# Setting the lattice parameter a of Fe (bcc) through the share of Fe replaced by Pd

Which share of Fe replaced by Pd brings the lattice parameter a of Fe (bcc) to 2.9059 Å within 0.0020 Å? r2SCAN runs in VASP decide it. Choice of setting is restricted to 0, 3.12, 6.25 and 12.5 %.

The first setting, 3.12 %, gives 2.8743 Å. Too low. A second run at 12.5 % shows which way to go. It gives 2.9054 Å. This is within tolerance, and the search ends after two runs.